The strain along [001] under uniaxial stress at which HfVMn (Imma) has the wanted mean nearest-neighbour distance

The question is which strain along [001] under uniaxial stress gives HfVMn (Imma) a mean nearest-neighbour distance of 2.6493 Å, to within 0.0020 Å. I answered it with PBE calculations in GPAW 26.7.0. Runs are only available at -2, -1, 0, +1 and +2 %.

The first run, at -2 %, gives 2.6227 Å. So far the result is too low. Because stretching a crystal usually moves its atoms apart, the setting moves to -1 %, which gives 2.6358 Å. A straight line through the last two runs reaches the target at about 0.0 %. The nearest available setting is 0 %, which gives 2.6490 Å. Close enough to 2.6493 Å, so that ends the search after three runs.